The question is which of these 8 crystals that contain aluminium has a formation energy of -0.4013 eV/atom, within 0.1000 eV/atom. The formation energy is calculated with PBE in VASP, one candidate at a time.

Earlier calculations give the mean nearest-neighbour distance for every candidate, listed below.

```
candidate   structure  mean nearest-neighbour distance (Å)
ScAl3N4         Pm-3m                                2.109
Al2NiCu            Cm                                2.507
Al2Co2Ag       I4/mmm                                2.534
NbAlO4          P-4m2                                1.909
Lu2ScAlO6      P4/mmm                                2.031
Al2PtRh        P4/mmm                                2.632
Y2Al2SiGe        Amm2                                2.769
Al4BiSbAs2        R3m                                2.554
```

In earlier results for crystals that contain aluminium, the mean nearest-neighbour distance and the formation energy mostly rise together. A larger mean nearest-neighbour distance therefore points to a higher formation energy, and that guides the choice.

I started with Al4BiSbAs2 and got a formation energy of -0.2124 eV/atom. To bring the value down, the next candidate has a smaller mean nearest-neighbour distance: Al2NiCu (2.507 Å). The result is -0.3927 eV/atom. This is close enough to -0.4013 eV/atom, and the search ends here after two runs.